# Search among crystals of space group Cmmm for a target density

Question: which of 15 crystals of space group Cmmm has a density of 6.9 g/cm³, within 0.1 g/cm³? The density is calculated with MACE-MPA-0+D3(BJ) in MACE 0.3.16, one candidate at a time.

Candidates and their known mean atomic mass:

```
candidate  mean atomic mass (u)
SiTeO4                    36.61
ZrHfO4                    55.62
ScNbO4                    33.64
Al2TeO6                   30.84
TaAl3O7                   33.99
ScTaO4                    48.32
Sc3GaN4                   32.58
BaSrO4                    48.16
Sc3AlN4                   27.23
GeTeO4                    44.04
Y3NbO7                    42.87
Zr3GeO8                   39.52
ZrTeO4                    47.14
Lu3TaO7                   74.35
NaLiTa2O6                 48.78
```

For crystals of space group Cmmm, mean atomic mass and density mostly rise together: a higher mean atomic mass, a higher density. This guides which candidate comes next.

First candidate: ScTaO4, with 6.7 g/cm³. This is too low. The next candidate is NaLiTa2O6, whose mean atomic mass is higher, at 48.78 u. It gives 6.9 g/cm³. This crystal meets the target. Done.